**Finding the biaxial strain in the (0001) plane that gives Li8GeO6 (R-3) a chosen minimum direct gap**

I want to find the biaxial strain in the (0001) plane at which Li8GeO6 (R-3) has a minimum direct gap of 5.93 eV, within 0.01 eV. For this I use HSE06 in VASP. I should add that the structures themselves were relaxed earlier with PBEsol, not with the method used for these values. I can only run the calculation at -0.8, 0, +0.8 and +1.6 %, so I will restrict the search to these settings.

To start, I take 0 % and get 6.03 eV.

That is too high, and a single run does not tell me which way to go, so I try +0.8 % next. This gives 5.93 eV. That is within the tolerance, so I stop here.